Search over the biaxial strain in the (001) plane for Hf4Ni7Ge6 (Im-3m), target volume per atom 14.222 Å³, tolerance 0.030 Å³. Method PBEsol, program VASP. Settings that can be run are limited to 0, +1.5, +3 and +4.5 %.

At 0 % the first run gives 13.998 Å³.

Current value: too low. Since stretching a crystal usually gives it more volume, the next setting is +1.5 %. Result: 14.201 Å³.

That meets the target: at +1.5 %, 14.201 Å³, after two runs.